Minimum optical phonon frequency of RbCdSb (P4/nmm) as a function of biaxial strain in the (001) plane

Task: find the biaxial strain in the (001) plane at which RbCdSb (P4/nmm) has a minimum optical phonon frequency of 40.67 cm⁻¹, give or take 0.70 cm⁻¹. Each run uses r2SCAN in VASP 6.6.1. Calculations can be run at -1.2, 0, +1.2 and +2.4 %, and at no other setting.

Run one, at 0 %, returns 35.48 cm⁻¹. The result lies below the target, and one run gives no direction. So we also run at +2.4 %, which gives 43.28 cm⁻¹.

A straight line through the last two runs reaches the target at about +1.6 %. The nearest setting available is +1.2 %. It gives 40.35 cm⁻¹. The target is met, so the search finishes.

The table below lists every run described above, in the order in which they were made.

```
strain (%)	min. optical phonon at Γ (cm⁻¹)
0	35.48
2.4	43.28
1.2	40.35
```